We look for a crystal with a mean nearest-neighbour distance of 2.45 Å within 0.01 Å among 14 crystals of space group P2_13 that contain silicon. Each candidate gets its own MACE-MPA-0 calculation in MACE.

The candidates and their known mean atomic masses:

| candidate | mean atomic mass (u) |
|---|---|
| CoSi | 43.5 |
| LaRhSi | 90.0 |
| PtSiS | 85.1 |
| PdSi | 67.3 |
| RhSi | 65.5 |
| OsSi | 109.2 |
| SiO2 | 20.0 |
| PtSi | 111.6 |
| FeSi | 42.0 |
| RuSi | 64.6 |
| MoSi | 62.0 |
| CrSi | 40.0 |
| IrSi | 110.2 |
| MnSi | 41.5 |

Among crystals of space group P2_13 that contain silicon, a higher mean atomic mass mostly goes with a larger mean nearest-neighbour distance, according to earlier results. This guides our choice of candidates.

The first candidate is RhSi, and its mean nearest-neighbour distance comes out as 2.51 Å. Too high, so we turn to a lower mean atomic mass and pick MoSi (62.0 u). The result is 2.45 Å. With this the target 2.45 Å is reached, and this crystal is our answer. The search uses two runs.